# Search for the pressure at which Nb5CN4 (R-3m) reaches a target lattice parameter a

It is to be determined at which pressure the lattice parameter a of Nb5CN4 (R-3m) reaches 3.142 Å, within 0.004 Å. This is answered by calculations with PET-MAD-S 1.6 in UPET. No setting other than 0, 5, 10 and 20 GPa can be used in a run.

The first run is made at 20 GPa and gives 3.069 Å.

Because pressure usually shortens the lattice parameters and the current value is too low, 5 GPa is chosen for the next run. It yields 3.125 Å.

A straight line through the last two runs reaches the target at about 0.4 GPa. The nearest available setting, 0 GPa, is used next and gives 3.144 Å.

With this result inside the tolerance, the search is complete after three runs.